In this example, the pressure is sought at which the lattice parameter c of Y2MnFeO6 (P-6m2) reaches 11.2650 Å, within 0.0200 Å. The question is answered by calculations with PET-OMat-S in UPET 0.3.1. It should be kept in mind that runs are possible at 0, 4, 8 and 16 GPa and at no other settings.

A value of 11.5839 Å is found in the first run, which is made at 0 GPa. A value that is too high has been obtained. As pressure usually shortens the lattice parameters, the next run is made at 8 GPa. This run yields 11.4131 Å. The next setting is found with a straight line through the last two runs, which meets the target at about 14.9 GPa. At 16 GPa, the nearest setting available, a value of 11.2679 Å is obtained. The target is therefore met within the tolerance, and the search ends here after three runs.

A complete list of the runs, in the order in which they were made, is given below.

| pressure (GPa) | c (Å) |
|---|---|
| 0 | 11.5839 |
| 8 | 11.4131 |
| 16 | 11.2679 |